We have 8 crystals of space group Ima2 and want one whose band gap is 0.95 eV, give or take 0.20 eV. The band gap is calculated with PBEsol in ABINIT, one candidate at a time.

The table gives the known mean atomic mass of each candidate.

```
candidate  mean atomic mass (u)
NbAgSO2                   52.97
TiSiC2                    24.99
GeO2                      34.88
GaAlN2                    31.18
SiO2                      20.03
CO2                       14.67
GaTlAsP                   95.00
NbAg3Se4                  91.55
```

Previous calculations on crystals of space group Ima2 show a pattern: where the mean atomic mass is higher, the band gap is mostly smaller. This steers our choice. Our first calculation, for GaAlN2, gives 2.76 eV. The value is too high, so we went for NbAgSO2, which has a higher mean atomic mass of 52.97 u. It gives 1.07 eV. This is the one we were looking for, found after two runs.